Which of 16 crystals of space group R-3m that contain nitrogen has an effective hole mass of 0.83 mₑ, to within 0.02 mₑ? We calculate the effective hole mass for one candidate at a time, using r2SCAN in VASP.

The table below lists, for each candidate, the minimum direct gap obtained in earlier calculations.

```
candidate,minimum direct gap (eV)
HfSi5N8,2.5
Sc2AlIn2N5,2.3
Hf5GeN8,1.3
YSc2In2N5,1.6
AlBN2,3.9
YAl2CNO,1.4
KN3,5.0
Sc4GaN5,1.7
TaAuN2,0.6
ScGaIn2N4,1.7
ZrPbN2,1.3
Ge3Sn3N8,0.9
ZnSiN2,3.4
Sc5Al3N8,2.0
Al4InN5,3.8
MgGeN2,3.5
```

For crystals of space group R-3m that contain nitrogen, earlier results indicate that minimum direct gap and effective hole mass mostly rise together: those with a larger minimum direct gap tend to have a larger effective hole mass. We let this steer the search.

We start with Sc4GaN5, for which the calculation gives 0.64 mₑ.

That falls short, so we pick a candidate with a larger minimum direct gap, namely Sc2AlIn2N5 (2.3 eV), which yields 0.65 mₑ.

We are below the target and therefore move to a larger minimum direct gap. For HfSi5N8, at 2.5 eV, we find 0.63 mₑ.

Contrary to our rule of thumb, HfSi5N8 takes us further from the target. Clearly the minimum direct gap does not decide everything, and the search goes on. Since the result is too low, we choose ZnSiN2, whose minimum direct gap of 3.4 eV is larger. The calculation gives 0.67 mₑ.

Since the result is too low, we choose Al4InN5, whose minimum direct gap of 3.8 eV is larger. The calculation gives 0.83 mₑ.

This time we obtain 0.83 mₑ for Al4InN5, which meets the target after five runs.